Of 15 films with (001) faces, the aim was to identify one with an ionisation energy of 5.4 eV, to within 0.1 eV. The ionisation energy was obtained with PBE in VASP 6.6.1, candidate by candidate. Before the search, the band gap of every candidate was available from earlier work, and these values were tabulated as follows.

```
candidate    crystal structure              film  band gap (eV)
CsCl(001)            rock salt             3.5 Å           4.35
Sn(001)                diamond   5.0 Å, H-capped           1.56
LuNbO4(001)               P2_1             5.3 Å           2.36
BiF3(001)                 Pnma             7.6 Å           4.42
HfSnO4(001)             P2_1/c            10.8 Å           2.24
YTaO4(001)                P2_1             5.4 Å           2.36
HfTiO4(001)               P2/c             7.6 Å           2.45
ScAlO3(001)               C2/m            11.5 Å           3.36
TaNO(001)               P2_1/c             7.7 Å           1.92
LaNbO4(001)             I4_1/a            11.7 Å           3.90
SiGe(001)                 C2/m  10.2 Å, H-capped           1.16
SrI2(001)                 Pnma             4.3 Å           3.53
Si3Ge(001)                P2/m   6.8 Å, H-capped           1.05
SrCaSi(001)               Pnma             9.1 Å           0.25
YNbO4(001)                P2/c             8.0 Å           3.58
```

Previous results for films with (001) faces indicated that the band gap and the ionisation energy mostly rose together, with a larger band gap usually meaning a higher ionisation energy. This informed the selection.

1. Starting with SrI2(001), the ionisation energy was found to be 6.4 eV.
2. Since the result was too high, the next candidate was chosen with a smaller band gap. This was HfTiO4(001) (2.45 eV), which gave 6.5 eV.
3. The calculation for HfTiO4(001) did not follow the rule of thumb and led away from the target, so the band gap was not the only factor. Further candidates were then tried. To bring the value down, the search moved to a smaller band gap: Sn(001), with 1.56 eV, gave 5.4 eV.

This crystal therefore matched the target of 5.4 eV, and the search was complete after three runs.